Using PBE in GPAW, we looked for the thickness of a film with (11-20) faces at which the ionisation energy of B2PN (P3m1) equals 5.43 eV to within 0.03 eV. The settings open to us are 4.3, 5.8, 7.2 and 8.7 Å, and no runs are possible in between.

The first run, at 8.7 Å, gives 4.74 eV.

Since the extreme setting we began with gave a value that was too low, the search could only proceed in one direction. Running 7.2 Å next gave 4.93 eV.

Since the last run approached the target without reaching it, we move on to 5.8 Å and obtain 5.28 eV.

That moved in the right direction without reaching the target, so we continue to 4.3 Å and get 5.42 eV.

The result is within the tolerance, which completes the search after four runs.